We want to find the biaxial strain in its plane at which ZrHfSeS3O2 (single layer) has a film height of 6.177 Å, give or take 0.009 Å. To do so, we run calculations with PBE in VASP 6.6.1. The calculations can only be carried out at a fixed set of settings, namely -2, -1, 0, +1 and +2 %.

At 0 %, the starting point, the result is 6.274 Å. Since the result lies above the target and one run says nothing about the trend, a second run follows at -1 %. The result is 6.319 Å. Following a straight line through the latest two runs leads to roughly +2.2 %. At +2 %, the closest setting, the value is 6.181 Å. That result lies within the tolerance, and the search ends here, after three runs.